This entry finds the pressure at which the lattice parameter c of HfTiPb2O6 (P4/mmm) reaches 8.09 Å, within 0.01 Å. Calculations with SevenNet-0 in SevenNet supply each value. Runs are possible at 0, 1.5, 3, 4.5 and 6 GPa only.

A first run at 6 GPa returns 8.00 Å.

So far the result is too low, and pressure usually shortens the lattice parameters. The next run therefore uses 4.5 GPa and yields 8.02 Å.

A linear estimate from the last two runs puts the target near -0.8 GPa. The run at 0 GPa, the closest setting available, gives 8.09 Å.

This lies within the tolerance, so the search stops here.